The aim was to find, among 10 crystals of space group Fmmm, a crystal whose density is 9.17 g/cm³ to within 0.20 g/cm³. Each candidate was calculated separately using PBE in VASP.

Below, the candidates are listed with their mean atomic mass, known in advance.

```
candidate	mean atomic mass (u)
BiO	112
Si2C	23
HCl	18
Ba	137
CsSi4Sb2	70
Ga2P	57
Nb	93
Ti2W	93
Ti4Ta	74
Cr	52
```

The choice of the next candidate is guided by earlier results for crystals of space group Fmmm, in which a higher mean atomic mass mostly coincided with a higher density.

Starting with HCl, the result is 1.47 g/cm³. Since the result is below the target, I chose a crystal with a higher mean atomic mass, namely BiO (112 u), which gave 8.97 g/cm³. This crystal is accordingly the one that was being looked for, and no further candidates need to be examined.